Target: phonon-limited resistivity at 300 K = 14.99 μΩ cm ± 1.00 μΩ cm. Candidates: 15 crystals that contain tantalum. Method: r2SCAN in the unnamed plane-wave code, one candidate per run. Values of Drude plasma energy for the candidates, from earlier calculations:

| candidate | structure | Drude plasma energy (eV) |
|---|---|---|
| TaSi2 | Cmcm | 4.6 |
| TiTaNbN3 | Amm2 | 3.2 |
| TiTaRu2 | P4/mmm | 4.5 |
| TaMo | CsCl type | 8.0 |
| TaNb3 | Fm-3m | 8.9 |
| TiTaC2 | P4/mmm | 6.4 |
| TaWMoN3 | R3 | 6.1 |
| TaAlCoPt | P4mm | 4.6 |
| Ta2WN3 | Amm2 | 4.3 |
| Ta2Si | CdI2 type | 4.2 |
| TaSiSb | P4/nmm | 2.5 |
| TiTa2N3 | Amm2 | 3.3 |
| ZrTaV2Ge2 | P4mm | 3.4 |
| TaRh3 | Cu3Au type | 5.7 |
| Ta3WSi2 | Fmm2 | 4.0 |

In earlier results for crystals that contain tantalum, the phonon-limited resistivity at 300 K mostly falls as the Drude plasma energy rises: a higher Drude plasma energy goes with a lower phonon-limited resistivity at 300 K. The candidates are chosen accordingly.

The first run, on ZrTaV2Ge2, yields 26.72 μΩ cm. Too high. Next: TaSi2, with a higher Drude plasma energy (4.6 eV). Result: 32.59 μΩ cm. The result for TaSi2 moved away from the target, contrary to the rule of thumb, so the Drude plasma energy does not determine the outcome alone. The search continues. Since the value lies above the target, TiTaC2 is chosen for its higher Drude plasma energy of 6.4 eV. It yields 15.27 μΩ cm. This is the crystal sought. The search is complete after three runs.